### Selecting from crystals of space group P3m1 by bulk modulus

The search covers 13 crystals of space group P3m1. For each candidate, UPET 0.3.1 calculates the bulk modulus with PET-MAD-S 1.6. The target is 61 GPa, with a tolerance of 7 GPa.

The following table lists the mean nearest-neighbour distance of each candidate. These values come from earlier calculations.

| candidate | mean nearest-neighbour distance (Å) |
|---|---|
| MoSi2C3 | 1.903 |
| Al2GaN3 | 1.904 |
| Ga2BSb3 | 2.464 |
| Cu2SeS | 2.270 |
| Sc2GaN3 | 2.027 |
| Ti3NbAl2N2 | 2.274 |
| TaWC | 2.144 |
| ZrCuN2 | 1.997 |
| Ti3TaAl2N2 | 2.275 |
| ZnHgSeS | 2.460 |
| Ti3VAl2N2 | 2.232 |
| LiInS2 | 2.408 |
| NbVN2 | 1.915 |

The choice of candidates is guided by earlier results for crystals of space group P3m1. In these, the bulk modulus is mostly lower when the mean nearest-neighbour distance is larger.

The search begins with Cu2SeS, which gives a bulk modulus of 85 GPa. The target is lower than this result. The next choice is Ti3TaAl2N2, whose mean nearest-neighbour distance is larger, at 2.275 Å. It gives 148 GPa. The rule of thumb fails for Ti3TaAl2N2, whose result moved away from the target. This shows that the mean nearest-neighbour distance does not explain everything. The search proceeds. Since the value is too high, the next crystal needs a larger mean nearest-neighbour distance. Ga2BSb3 has a mean nearest-neighbour distance of 2.464 Å. Its calculated value is 61 GPa. This is the crystal the search was looking for. It was found after three runs.